Question: at which biaxial strain in the (001) plane does GaSb (zinc blende) reach an in-plane stress of 1.48 GPa, to within 0.20 GPa? The answer comes from PBEsol calculations run in VASP. We only have calculations at -2.4, -1.2, +1.2 and +2.4 %, so those are the settings to choose from.

Starting at -2.4 %, we get -2.23 GPa. So far the result is too low. We know that more stretching needs more tensile stress, so the search moves to +1.2 %. That run gives 0.92 GPa.

Drawing a straight line through the last two results puts the target near +1.8 %. The nearest setting we can use is +2.4 %, with a result of 1.81 GPa. The search ends without a match. The target of 1.48 GPa falls between the results for +1.2 % and +2.4 %, two neighbouring settings, and neither comes close enough. The nearest is +2.4 % at 1.81 GPa, and a linear estimate puts the target at about +2.0 %.